## In search of the right strain along [0001] under uniaxial stress: the mean nearest-neighbour distance of Ti2Si3C5 (P3m1)

My question here is simple: what strain along [0001] under uniaxial stress brings the mean nearest-neighbour distance of Ti2Si3C5 (P3m1) to 1.9150 Å, give or take 0.0006 Å? To find out, I ran PBEsol calculations in VASP 6.6.1. Only the following settings could be computed: -1, -0.5, 0, +0.5 and +1 %.

I started at 0 % and got 1.9199 Å.

So far the value was too high. It is well established that stretching a crystal usually moves its atoms apart, so the next setting to try was -0.5 %, and it gave 1.9169 Å.

By a straight line through the last two points, the target should lie around -0.82 %. At -1 %, the nearest setting, the result is 1.9139 Å.

Here the search comes up empty. The results for -1 % and -0.5 %, two neighbouring settings, lie on either side of the target of 1.9150 Å, but both fall outside the tolerance. -1 % is the closer, giving 1.9139 Å, and a straight line between the two reaches the target near -0.82 %.